## The biaxial strain in the (001) plane at which Si2GeN4 (Pm) reaches a chosen strain normal to the plane

The aim of this search is to find the biaxial strain in the (001) plane at which the strain normal to the plane of Si2GeN4 (Pm) reaches -1.4 %, within 0.1 %. The question is answered with PET-OMat-S calculations in UPET. Runs can be carried out only at -2, -1, +1 and +2 %, so the answer has to be found among these settings.

As a starting point, a run at -1 % yields 0.7 %. A crystal that is stretched in a plane usually gets thinner across it, as is known from physics. With the current value too high, this fixes the side on which the next setting lies, and +1 % was therefore run. Its result was -0.7 %. The last two runs define a straight line that crosses the target at about +2.0 %. Of the available settings, +2 % is closest, and it yields -1.4 %. With -1.4 % at +2 %, the target of -1.4 % is met, after three runs in total.